The aim is to find the biaxial strain in the (0001) plane at which LaAl2Ge2 (P-3m1) has an in-plane stress of 0.825 GPa, to within 0.200 GPa. Each run uses PBEsol in GPAW. Calculations are available only at -1.5, -0.75, +0.75 and +1.5 %.

The search begins at −0.75 %, which gives −0.881 GPa. It is established that more stretching needs more tensile stress. With the value so far too low, the search continues at +0.75 %. The result is 0.806 GPa. With the target at 0.825 GPa, the result falls within the tolerance. The search therefore stops.